For Zr3Si3N8 (R3), the formation energy depends on the share of Zr replaced by Hf. The aim is to find the setting that gives −1.2651 eV/atom within a tolerance of 0.0020 eV/atom, and PET-OMAD-S calculations in UPET are used for this. It is assumed that runs are possible at 0, 33.3, 66.7 and 100 % and at no other settings.

A starting value of −1.2523 eV/atom is obtained at 33.3 %. A value above the target is obtained, and a second point is needed to see the trend. At 100 %, the result is −1.2792 eV/atom.

A straight-line estimate from the last two runs gives approximately 65 %. The nearest possible setting, 66.7 %, is taken, and a value of −1.2654 eV/atom results. This is within the tolerance, and the search is ended.